## AlNi3 (Fm-3m): adjusting the pressure to reach a given density

Our question concerns AlNi3 (Fm-3m): what pressure brings its density to 7.778 g/cm³, give or take 0.020 g/cm³? To find out, we run PBEsol calculations in GPAW 26.7.0. The set of possible settings is fixed: runs can be made at 0, 3, 6 and 12 GPa, but not at any other value.

Our first run is at 6 GPa, and it comes out at 7.883 g/cm³. Since the value is too high and pressure raises the density, there is no need to test settings on the other side. The next run, at 3 GPa, produces 7.777 g/cm³.

This result is within the tolerance, which completes the search. An interpolation between the runs places the exact value of 7.778 g/cm³ at about 3.03 GPa.